Calculations with PBE in VASP 6.6.1 are carried out on 11 crystals that contain boron, one at a time, to find one with a density of 5.83 g/cm³, within 0.30 g/cm³. The following table lists the candidates and their known mean atomic mass.

| candidate | mean atomic mass (u) |
|---|---|
| B3I2 (Cmmm) | 57.25 |
| B3As2 (P4mm) | 36.45 |
| Pr2B (cubic Laves) | 97.54 |
| Tl2B (I4/mcm) | 139.86 |
| BC (CsCl type) | 11.41 |
| Ti2BN3 (P-62m) | 24.76 |
| BAs3 (P4/mmm) | 58.89 |
| K2SiB2 (P6/mmm) | 25.58 |
| Al4B3P (Pmmm) | 21.42 |
| PbB (P4/nmm) | 109.00 |
| HfB2 (P-6m2) | 66.70 |

Earlier results for crystals that contain boron show that those with a higher mean atomic mass mostly have a higher density. This relation is used to guide the choice of candidates.

The first calculation is carried out for B3As2 and yields a density of 4.71 g/cm³. Being below the target, this result points to a crystal with a higher mean atomic mass. B3I2, whose mean atomic mass is 57.25 u, gives 4.00 g/cm³. The result for B3I2 moved away from the target, contrary to the rule of thumb, which shows that the mean atomic mass is not the only factor. The search continues. Since the result falls short of the target, the next candidate should have a higher mean atomic mass. Pr2B, at 97.54 u, is selected and yields 5.79 g/cm³. This is the crystal that was sought, and the search concludes here.